The question here is which pressure brings the lattice parameter a of TiCu (P4/nmm) to 3.079 Å within 0.006 Å. It is answered with PET-MAD-S 1.6 calculations in UPET 0.3.1. At settings other than 0, 4, 8 and 16 GPa, no runs could be done.

At 8 GPa, the first calculation gives 3.050 Å. Up to this point the value was too low. It is known that pressure usually shortens the lattice parameters, so the search moved to 0 GPa and obtained 3.112 Å.

A linear estimate based on the last two runs points to about 4.3 GPa. We therefore run at 4 GPa, the closest available setting, and obtain 3.079 Å. This meets the target within the tolerance, which ended the search.